The task is to find, among 9 crystals of the CsCl type, a crystal with a net spin moment per atom of 3.97 μB, to within 0.10 μB, calculating one candidate at a time with LDA in PySCF 2.15.1. All crystal structures had been relaxed with PBEsol before these calculations were run.

To start with, this is the density of states near the Fermi level of each candidate from earlier calculations:

```
candidate  DOS within 0.2 eV of the Fermi level (states/eV per atom)
FePd                                                            1.50
CoCu                                                            0.84
GdCd                                                            0.63
GdAg                                                            1.03
FeRh                                                            0.95
FeNi                                                            1.58
AlFe                                                            1.06
FeCo                                                            0.76
CoW                                                             1.79
```

So, going by earlier results for crystals of the CsCl type, a higher density of states near the Fermi level mostly means a smaller net spin moment per atom, and that is how the candidate is chosen.

We start with AlFe, and its net spin moment per atom comes out as 0.34 μB. The value is too low. The next choice is therefore GdCd, which has a lower density of states near the Fermi level of 0.63 states/eV per atom, and its result is 3.90 μB. With that result, close to 3.97 μB, this crystal is the one the search was looking for.